**Elastic constant C11 of crystals that contain nitrogen: search for a target value**

Which of 15 crystals that contain nitrogen has an elastic constant C11 of 310.70 GPa, within 10.00 GPa? The elastic constant C11 is calculated with PET-OMat-S in UPET, one candidate at a time.

Earlier calculations give the volume per atom for every candidate, as listed below.

```
candidate    structure  volume per atom (Å³)
Li5MoP2N        P4/mmm                12.523
MgGeN2            P3m1                12.335
HfTiN2             R3m                13.481
W2SiN           P4/mmm                13.198
VAlHN2           P-6m2                 8.992
KLiMoN2          P-4m2                15.990
Cu3Ag3N2         P-4m2                16.998
CoN        zinc blende                 9.590
TiMoN              R3m                12.376
RuWN2             P3m1                11.539
WMoN2             I4mm                11.726
AlInSbN            R3m                22.159
CdSnSbN           P3m1                25.651
Si3Ge3N8            R3                10.676
Ti2BrN           P-6m2                13.698
```

Earlier data on crystals that contain nitrogen show that the elastic constant C11 is mostly lower where the volume per atom is larger. This holds for crystals that contain nitrogen and directs the search. The first candidate is Cu3Ag3N2, with an elastic constant C11 of 185.62 GPa. Too low, so the search moves to a smaller volume per atom. TiMoN, with 12.376 Å³, gives 344.30 GPa. A straight line through the last two results puts the target at a volume per atom of about 13.355 Å³. HfTiN2 comes nearest among those left, at 13.481 Å³, and gives 308.57 GPa. This is the crystal sought. The search took three runs.